### Mg2IBr3 (P3m1): finding the pressure that gives the wanted band gap

We want the band gap of Mg2IBr3 (P3m1) to be 3.08 eV, give or take 0.01 eV. The setting we change is the pressure. Each run is a PBE+D3(BJ) calculation in GPAW. Keep the available settings in mind. They are 0, 1, 2 and 3 GPa, and nothing in between.

The first try is at 0 GPa, and it gives 3.05 eV. The first run sat at one end of the settings, and the value was too low. There is nowhere to go but the other way. So the next run uses 2 GPa, which gives 3.12 eV. Using a straight line through the last two runs, we expect the target near 0.9 GPa. The closest setting is 1 GPa, and it gives 3.08 eV. Good, that is within the tolerance. No more runs are needed.